**Matching a wanted elastic constant C13 among crystals that contain potassium**

The search covers 13 crystals that contain potassium, looking for one with an elastic constant C13 of 30 GPa, within 1 GPa. Each candidate is calculated separately with MACE-MPA-0 in MACE. Each candidate's formation energy has been calculated before. The values are as follows.

```
candidate,structure,formation energy (eV/atom)
KBiO3,R-3,-1.353
KNbO3,R3m,-2.603
KLiNb2O6,R3m,-2.575
KZn4BiO3,P-6m2,-1.002
KDyTe2,R-3m,-1.430
KSbO2,R-3m,-1.347
KNa2AuO2,I4mm,-1.155
KGaO2,R-3m,-1.816
KLiTa2O6,R3,-2.795
K2TaBiO6,P4/mmm,-2.005
KCeTiO4,P4/nmm,-3.091
KZn4AsO3,P-6m2,-1.061
K2NbBiO6,R3,-1.939
```

Among crystals that contain potassium, a higher formation energy has mostly gone with a lower elastic constant C13 in earlier results, and the search uses this to pick candidates.

The search starts with KLiNb2O6, whose elastic constant C13 turns out to be 55 GPa. That is too high, so the next candidate should have a higher formation energy: KSbO2, at −1.347 eV/atom. It gives 39 GPa. Since the result is too high, the search turns to KZn4BiO3, whose formation energy is higher at −1.002 eV/atom. Its result is 22 GPa. A straight-line estimate from the last two runs calls for a formation energy of around −1.164 eV/atom. Next comes KNa2AuO2, the nearest remaining candidate at −1.155 eV/atom, which gives 30 GPa. That is close enough to the target to end the search, after four runs, with this crystal.